For MgZnO2 (P3m1), the strain along [0001] under uniaxial stress is sought at which the transverse strain equals -0.458 % within a tolerance of 0.050 %. The transverse strain is calculated with PET-OMat-S using UPET 0.3.1. Calculations are available only at -1.5, -0.75, +0.75 and +1.5 %.

Initially, a run is made at -0.75 %. It returns 0.228 %. So far the result is too high. It is known that a crystal that is stretched in one direction usually shrinks across it. The search therefore moves to +0.75 %, and the result there is -0.223 %. On a linear estimate from the last two points, the target would be met at about +1.53 %. A run at +1.5 %, the nearest setting available, gives -0.441 %. This lies within the tolerance, and no further runs are required.

The table below summarises every run described above, in the sequence in which it was performed.

| strain (%) | transverse strain (%) |
|---|---|
| -0.75 | 0.228 |
| 0.75 | -0.223 |
| 1.5 | -0.441 |